## Searching crystals of space group P-6m2 that contain silver for a given maximum zone-centre phonon frequency without LO shift

The question: which of 11 crystals of space group P-6m2 that contain silver has a maximum zone-centre phonon frequency without LO shift of 194.6 cm⁻¹, within 20.0 cm⁻¹? We calculate the maximum zone-centre phonon frequency without LO shift with MACE-MPA-0 in MACE, one candidate at a time. We start from the known mean atomic mass of each candidate:

```
candidate  mean atomic mass (u)
Ni3AgBi                   98.59
Ga2AgAuO4                 63.54
GaInAg2O4                 58.03
In2AgAuO4                 74.81
NbAg2AuO4                 71.20
Ag3Pd3Sn2                110.04
TlAgTe                   146.62
SrAg4CS                   80.45
Sc2CuAgO4                 40.67
AlGaAg2O4                 47.06
Na2NbAgO4                 38.84
```

Earlier results for crystals of space group P-6m2 that contain silver show that those with a higher mean atomic mass mostly have a lower maximum zone-centre phonon frequency without LO shift. We use this to guide the choice.

1. The first candidate, GaInAg2O4, comes out at 595.5 cm⁻¹.
2. Too high, so we move to a higher mean atomic mass and try Ag3Pd3Sn2 (110.04 u), which gives 155.0 cm⁻¹.
3. Going by a straight line through the last two points, a mean atomic mass of about 105.36 u should hit the target. The nearest candidate left is Ni3AgBi (98.59 u), giving 221.6 cm⁻¹.

Let's close this search. Our rule and the runs so far tell us the right crystal should sit between 98.59 u and 110.04 u in mean atomic mass. There is no remaining candidate in that interval. Of everything we computed, Ni3AgBi came closest, with 221.6 cm⁻¹.